Setting the mean nearest-neighbour distance of NbWSi4 (C2/m) by adjustment of the thickness of a film with (100) faces

At what thickness of a film with (100) faces does the mean nearest-neighbour distance of NbWSi4 (C2/m) come to 2.543 Å, within a tolerance of 0.003 Å? This is settled by calculations at the PET-MAD-S 1.6 level in UPET 0.3.1. Calculations are, however, available only at 4, 8, 12 and 16 Å, so the answer must be drawn from these settings alone.

We begin at 12 Å, which gives 2.559 Å.

The value exceeds the target. Since one run alone does not reveal the direction of change, a further calculation is performed at 16 Å, yielding 2.575 Å.

The change moved the value away from the target, and 8 Å, on the opposite side, is tried next. This yields 2.544 Å.

This agrees with the target of 2.543 Å to within the tolerance, and the search ends after three runs.

The runs described above are listed in the table below, in the order in which they were carried out.

\begin{tabular}{lr}
\hline
thickness (Å) & mean nearest-neighbour distance (Å) \\
\hline
12 & 2.559 \\
16 & 2.575 \\
8 & 2.544 \\
\hline
\end{tabular}